Biaxial strain in the (001) plane as a control on the minimum direct gap of Mg2ZnO3 (I4/mmm)

We search for the biaxial strain in the (001) plane that brings the minimum direct gap of Mg2ZnO3 (I4/mmm) to 3.262 eV, with a tolerance of 0.009 eV. Each run uses PBEsol in VASP. The choice of settings is limited to 0, +0.75, +1.5 and +2.25 %.

We start at 0 % and obtain 3.317 eV.
The first result, taken at an end of the range, was too high. This leaves only one direction open. Running with +1.5 % gives 3.203 eV.
From the last two runs, a linear estimate gives roughly +0.72 %. The nearest setting is +0.75 %, with a result of 3.261 eV.
The deviation from the target of 3.262 eV is within the tolerance, so no further runs are needed.